**Finding a target mean nearest-neighbour distance among crystals that contain germanium**

The goal is a crystal with a mean nearest-neighbour distance of 1.9561 Å. A deviation of up to 0.0300 Å is accepted. There are 11 crystals that contain germanium to choose from. We calculate them one by one with PET-OMat-S+D3(BJ) in UPET 0.3.1. The table below gives the known mean atomic mass of each candidate.

```
candidate	structure	mean atomic mass (u)
Si3Ge6Sn5	R3m	80
GeSnAs2	R3m	85
Si3Ge3N8	C2	30
Ge2SiN4	P2_1/m	33
GeSn3Se8	P-3m1	88
GeSnO4	Cmmm	43
Zn2GeSnN4	Pc	47
Ge3N4	P6_3/m	39
GeSnO4	C2	43
Ge2Sn2SeS7	P3m1	57
Ga3TlGe4Te4	Cm	101
```

Among crystals that contain germanium, earlier results link a higher mean atomic mass to a larger mean nearest-neighbour distance in most cases. This guides the search.

1. Ge2Sn2SeS7 is calculated first. It gives 2.5179 Å.
2. Since the result is too high, Si3Ge3N8 comes next. Its mean atomic mass of 30 u is lower. The calculation gives 1.7632 Å.
3. A straight line through the last two results puts the target at a mean atomic mass of about 37 u. Of the crystals left, Ge3N4 comes nearest, with 39 u. It gives 1.8419 Å.
4. A linear estimate from the last two results points to a mean atomic mass near 52 u. The closest remaining candidate is Zn2GeSnN4 (47 u). Its result is 1.9389 Å.

This crystal meets the target of 1.9561 Å. No more candidates need testing.